Problem: at which share of Cs replaced by Rb does the lattice parameter c of CsPbBr3 (Pnma) reach 16.3112 Å, within 0.0200 Å? We answer this with calculations using PBEsol in the unnamed code. The calculations are limited to the settings 0, 25, 50, 75 and 100 %.

The first run is at 50 %. It gives 16.4610 Å.

This is too high. One run alone does not tell us which way to go, so we try 75 %. It gives 16.3463 Å.

We are closer, but still short of the target. We push on to 100 % and get 16.2649 Å.

No available setting meets the tolerance. The target 16.3112 Å falls between the results for 75 % and 100 %, which are neighbours. We report 75 % as the closest, giving 16.3463 Å. Linear interpolation puts the target near 86 %.